## Tuning the density of RbCd4As3 (R-3m) by biaxial strain in the (0001) plane

At which biaxial strain in the (0001) plane does RbCd4As3 (R-3m) have a density of 5.578 g/cm³, to within 0.010 g/cm³? We address this with PBE calculations in VASP 6.6.1. Calculations could be carried out at -1, 0, +1 and +2 % and at no other settings.

The starting point is −1 %. It gives 5.658 g/cm³. The result so far is too high. It is known that stretching a crystal usually lowers its density. The next run therefore uses +1 %. It gives 5.514 g/cm³. By a linear estimate, the target lies at roughly +0.1 %. The run is made at 0 %, the nearest available setting. It returns 5.585 g/cm³. The tolerance is met, and the search stops after three runs.